This study identifies, by calculation, the thickness of a hydrogen-capped film with (10-10) faces required for the ionisation energy of Ge (P6_3/mmc) to equal 4.835 eV within 0.030 eV. All runs use HSE06 as implemented in the unnamed code. The calculations employ structures relaxed in advance with r2SCAN. No settings other than 3.5, 6.9, 10.4 and 13.9 Å were included in the calculations.

At 13.9 Å, the first run returns 4.577 eV. The starting setting lay at the end of the available range and produced a value that was too low. Only settings on one side are thus admissible, and 10.4 Å, tested next, gives 4.665 eV. Moving further in the same direction, to 6.9 Å, is required, as the last step did not go far enough. The result is 4.838 eV. The target of 4.835 eV is reached at 6.9 Å, where the value is 4.838 eV. In total, three runs were needed.